# Search among crystals that contain mercury for a target longitudinal speed of sound

The aim is to identify which of 17 crystals that contain mercury has a longitudinal speed of sound of 4.71 km/s within 0.07 km/s. Candidates are calculated one after another with MACE-MPA-0+D3(BJ) in MACE.

The following table lists the volume per atom of every candidate, as known from earlier calculations.

<table>
<tr><th>candidate</th><th>structure</th><th>volume per atom (Å³)</th></tr>
<tr><td>Hg2GeSnAs3P</td><td>P1</td><td>25.70</td></tr>
<tr><td>SrHgPBr</td><td>Pmm2</td><td>30.54</td></tr>
<tr><td>Zn5HgS6</td><td>Pm</td><td>20.48</td></tr>
<tr><td>ZnHgTeSe</td><td>R3m</td><td>28.86</td></tr>
<tr><td>ZnHgS2</td><td>P3m1</td><td>22.57</td></tr>
<tr><td>Hg7Te5SeS</td><td>Cm</td><td>33.11</td></tr>
<tr><td>Hg3TeS2</td><td>C2</td><td>26.20</td></tr>
<tr><td>Zn3Hg3Te5Se</td><td>P3m1</td><td>30.86</td></tr>
<tr><td>Zn3Cd2HgS6</td><td>P3m1</td><td>22.38</td></tr>
<tr><td>HgZnTe2</td><td>P6_3mc</td><td>31.79</td></tr>
<tr><td>ZnHgSe2</td><td>P6_3mc</td><td>25.97</td></tr>
<tr><td>Hg3SeS2</td><td>P3m1</td><td>27.25</td></tr>
<tr><td>ZnHgSe2</td><td>P3m1</td><td>26.01</td></tr>
<tr><td>Ag2HgSiTe4</td><td>I-42m</td><td>31.11</td></tr>
<tr><td>Cd4Hg4Te6SeS</td><td>Pmm2</td><td>33.11</td></tr>
<tr><td>MgZn3Hg2O6</td><td>C2</td><td>13.82</td></tr>
<tr><td>Zn3Hg3Te5S</td><td>P3m1</td><td>30.35</td></tr>
</table>

For crystals that contain mercury, it is known from earlier results that a larger volume per atom is mostly accompanied by a lower longitudinal speed of sound. This trend is used to select the next candidate. For ZnHgSe2 (P3m1), the first candidate, the calculated longitudinal speed of sound is 3.28 km/s. The last result falls short of the target. A candidate with a smaller volume per atom is therefore calculated: Zn5HgS6 (20.48 Å³), which yields 4.73 km/s. With this result inside the tolerance, the crystal is identified as the one sought, after two runs.